**Selection among films with (111) faces by ionisation energy**

Among 9 films with (111) faces, one with an ionisation energy of 4.64 eV, within 0.10 eV, is sought. Calculations use PBEsol in GPAW 26.7.0, one candidate per run. Structural relaxation was done separately, with PBE, prior to these calculations.

Known band gaps of the candidates, from earlier calculations, are as follows.

| candidate | crystal structure | film | band gap (eV) |
|---|---|---|---|
| CdF2(111) | fluorite | 15.9 Å | 2.831 |
| BaF2(111) | fluorite | 14.4 Å | 6.138 |
| Ca2BrF3(111) | – | 13 Å, Br at the surface | 4.161 |
| Rb2SnBr6(111) | Fm-3m | 19.1 Å | 1.347 |
| Cs2PbCl6(111) | Fm-3m | 12.5 Å | 1.525 |
| CaF2(111) | – | 13 Å, F at the surface | 6.639 |
| Si(111) | diamond | 12.6 Å, H-capped | 0.975 |
| Cu2O(111) | Pn-3m | 10.0 Å | 0.509 |
| TeS3(111) | Im-3m | 9.6 Å | 0.164 |

Earlier results for films with (111) faces show that a larger band gap mostly goes with a higher ionisation energy. This guides the choice among films with (111) faces.

The first candidate is CaF2(111), with an ionisation energy of 8.07 eV. Since the value exceeds the target, Si(111) is chosen next for its smaller band gap of 0.975 eV. Result: 4.63 eV. The target of 4.64 eV is met by this crystal, and the search stops here.